The biaxial strain in its plane at which AlCl3 (single layer) reaches a set electron affinity

The electron affinity of AlCl3 (single layer) depends on the biaxial strain in its plane. The aim is a value of 1.946 eV, within 0.010 eV. The runs use PBEsol in GPAW. Atomic positions and cells were relaxed beforehand with r2SCAN. Calculations are available only at -1, 0, +1 and +2 %.

Run 1 is at 0 % and gives 1.895 eV. The target is higher than this. To learn which way to go, a second run is made at −1 %. It yields 1.845 eV. The last two runs define a straight line. It meets the target at about +1.0 %. The next run is at +1 %, the nearest available setting, and gives 1.946 eV. This is within the tolerance. The search ends here.

All runs are collected in the following table. They appear in the order in which they were carried out.

```
strain (%)  electron affinity (eV)
0                            1.895
−1                           1.845
1                            1.946
```